The goal is a volume per atom of 28.938 Å³ for GeSn3Te3Se (R3m), with a tolerance of 0.030 Å³, and the setting we vary is the biaxial strain in the (0001) plane. Each run is a PBEsol calculation in Quantum ESPRESSO. We can only run the calculation at a fixed set of settings, namely -3, -2, -1 and 0 %.

So first we try 0 %. That gives 29.317 Å³. The value so far is too high. We know that stretching a crystal usually gives it more volume, so the next setting should lie on the side that corrects this. That points to -2 %, which gives 28.921 Å³. This result is within the tolerance, which ends the search. An interpolation between the runs puts an exact 28.938 Å³ at roughly -1.91 %.